# Selecting among crystals of space group R-3m by volume per atom

We screened 17 crystals of space group R-3m for a volume per atom of 29.70 Å³, within 0.80 Å³, by calculating one candidate at a time with LDA in Quantum ESPRESSO.

The mean atomic mass, already known for every candidate, is listed in the following table.

| candidate | mean atomic mass (u) |
|---|---|
| ZrW3C4 | 86.35 |
| Ta4NbC5 | 87.68 |
| Sr2IN | 79.04 |
| NiCu | 61.12 |
| GaAlN2 | 31.18 |
| LiICl2 | 51.19 |
| LaSiO | 61.00 |
| SiPb3S8 | 75.51 |
| Ti3Nb2N5 | 39.94 |
| Hf2BC | 94.95 |
| Ge2SeS | 64.07 |
| Sc2ZrB6 | 27.33 |
| CdSn3Se2S2 | 86.33 |
| BaZn | 101.36 |
| SrCN2 | 31.91 |
| Al4C3 | 20.57 |
| MgZnO2 | 30.42 |

Candidates were chosen according to earlier findings for crystals of space group R-3m, in which a higher mean atomic mass mostly accompanied a larger volume per atom.

The calculation for NiCu, the first candidate, yielded 10.36 Å³. As the result was too low, BaZn followed, with a higher mean atomic mass of 101.36 u. It gave 30.09 Å³. The search among crystals ended here, as this candidate matched the target within the tolerance.